The search covers 10 crystals that contain indium and looks for a density of states near the Fermi level of 0.349 states/eV per atom within 0.010 states/eV per atom. Each candidate is calculated in turn with PBE in GPAW. The table lists the mean nearest-neighbour distance for each candidate, taken from earlier calculations.

| candidate | structure | mean nearest-neighbour distance (Å) |
|---|---|---|
| MnInCu2 | Heusler | 2.686 |
| CuInS2 | C2/m | 2.521 |
| Zn3InAs2P | P-6m2 | 2.509 |
| NaYInAg | P4mm | 3.158 |
| CaZrIn3Sn3 | P4mm | 3.206 |
| NbIn7 | Im-3m | 3.155 |
| InCuSn2 | P-6m2 | 2.783 |
| InAlSb2 | Cm | 2.856 |
| In2TeO2 | I4/mmm | 2.442 |
| In2TeS | P4/mmm | 3.126 |

Within crystals that contain indium, candidates with a larger mean nearest-neighbour distance have mostly shown a higher density of states near the Fermi level in earlier results, which directs the selection.

Run 1: InAlSb2, giving 0.434 states/eV per atom. Since the value is too high, the next candidate is InCuSn2, whose mean nearest-neighbour distance is smaller (2.783 Å). Result: 0.475 states/eV per atom. The step to InCuSn2 led away from the target, which shows that mean nearest-neighbour distance is only a rough guide. The search proceeds. Since the value is too high, the next candidate is CuInS2, whose mean nearest-neighbour distance is smaller (2.521 Å). Result: 0.291 states/eV per atom. Linear estimate: mean nearest-neighbour distance of about 2.604 Å. Nearest remaining candidate: MnInCu2 (2.686 Å), giving 0.356 states/eV per atom. The crystal therefore meets the target 0.349 states/eV per atom, which completes the search.